# Locating the biaxial strain in the (001) plane that yields a desired volume per atom for TiNbSi2 (Cmmm)

Using CP2K with PBE, we search for the biaxial strain in the (001) plane that brings the volume per atom of TiNbSi2 (Cmmm) to 15.13 Å³ within 0.04 Å³. The accessible settings are restricted to -2.4, -1.2, 0, +1.2 and +2.4 %.

A first calculation at +1.2 % returns 15.60 Å³. −1.2 % is chosen next because the value is too high and stretching a crystal usually gives it more volume. This run gives 15.20 Å³. Right direction, insufficient step: we continue to −2.4 % and obtain 15.02 Å³. Between the neighbouring settings −2.4 % and −1.2 %, the results enclose the target of 15.13 Å³ without either falling inside the tolerance. The best available value is 15.20 Å³, obtained with −1.2 %. Interpolating linearly, the target would be reached at about −1.7 %.